### Search among films with (111) faces for a crystal with the wanted work function

Aim: find among 9 films with (111) faces one whose work function is 3.85 eV, within 0.05 eV. Candidates are run one by one with PBE in VASP.

The mean nearest-neighbour distance of each candidate is known from earlier calculations:

```
candidate       crystal structure                     film  mean nearest-neighbour distance (Å)
Al3Sn2(111)                     –  12 Å, Sn at the surface                               2.8550
Cd3Ag3Au2(111)                  –  10 Å, Cd at the surface                               2.9288
YB6(111)                    Pm-3m                    9.5 Å                               1.7989
FeNi3(111)                      –  10 Å, Ni at the surface                               2.4671
CoSi2(111)               fluorite                   12.4 Å                               2.3001
LaBi3(111)             Cu3Au type                   11.6 Å                               3.3748
Ga2Au(111)                      –   7 Å, Ga at the surface                               2.6707
Rh(111)                       fcc                   19.7 Å                               2.6861
Ni2Cu3Pt(111)                   –  13 Å, Pt at the surface                               2.3657
```

For films with (111) faces, earlier data show a smaller work function mostly accompanying a larger mean nearest-neighbour distance. That trend informs which candidate comes next.

First up is Ga2Au(111), which gives 4.06 eV. As the result is above the target, the next candidate should have a larger mean nearest-neighbour distance. Al3Sn2(111), at 2.8550 Å, comes out at 3.86 eV. This crystal meets the target of 3.85 eV, so no further candidates need checking.